For WMoO6 (P4mm) we set out to find the pressure at which its maximum zone-centre phonon frequency without LO shift reaches 1055 cm⁻¹, within 3 cm⁻¹, by calculation with PBE in SIESTA. The calculations could only be carried out at 0, 3, 6 and 9 GPa, so the answer has to be read from these settings.

We began at 0 GPa and obtained 990 cm⁻¹. Since the first result was too low and had come from a setting at the edge of the range, every remaining candidate lay on a single side of it. The search moved to 3 GPa, and this run gave 1012 cm⁻¹. Following a straight line through the previous two results, we expected to meet the target at about 8.9 GPa. The closest available setting, 9 GPa, gave 1054 cm⁻¹. This lies within the tolerance, so the search ended here after three runs.